Search over pressure for a target change in volume per atom of ZnPb2S3 (P-3m1)

To find out which pressure brought the change in volume per atom of ZnPb2S3 (P-3m1) to −3.15 % (within 0.10 %), I did a series of calculations in MACE with MACE-MPA-0. I was limited to runs at 0.5, 1, 1.5 and 2 GPa, so no intermediate settings were tried.

Starting at 1 GPa, I got −1.65 %. This was too high. With only one result I could not tell which way to move, so the second run was at 0.5 GPa, giving −0.84 %.

The last two runs, joined by a straight line, pointed to about 1.93 GPa. The closest setting I could use was 2 GPa, and it gave −3.16 %. With −3.16 % at 2 GPa, the target of −3.15 % was met, after three runs.